Looking among 11 crystals of space group Fd-3m for a density of 5.660 g/cm³ within 0.100 g/cm³. Density is calculated for one candidate at a time, with rSCAN in VASP. The candidates, with mean atomic mass as already known:

```json
[
  {"candidate": "Hf3N4", "mean atomic mass (u)": 84},
  {"candidate": "Al2Si2O7", "mean atomic mass (u)": 20},
  {"candidate": "SnS2", "mean atomic mass (u)": 61},
  {"candidate": "SnTe2", "mean atomic mass (u)": 125},
  {"candidate": "TiS2", "mean atomic mass (u)": 37},
  {"candidate": "Zr3N4", "mean atomic mass (u)": 47},
  {"candidate": "Sn3N4", "mean atomic mass (u)": 59},
  {"candidate": "Sc2Si2O7", "mean atomic mass (u)": 23},
  {"candidate": "V2Si2O7", "mean atomic mass (u)": 25},
  {"candidate": "SnSe2", "mean atomic mass (u)": 92},
  {"candidate": "Zr3ZnCu2", "mean atomic mass (u)": 78}
]
```

Earlier results for crystals of space group Fd-3m show that those with a higher mean atomic mass mostly have a higher density. This guides the choice.

Al2Si2O7 first: 4.085 g/cm³.

The result is too low, so Zr3N4 follows, its mean atomic mass higher at 47 u. Result 5.755 g/cm³.

This crystal meets the target of 5.660 g/cm³ within tolerance. Search ends.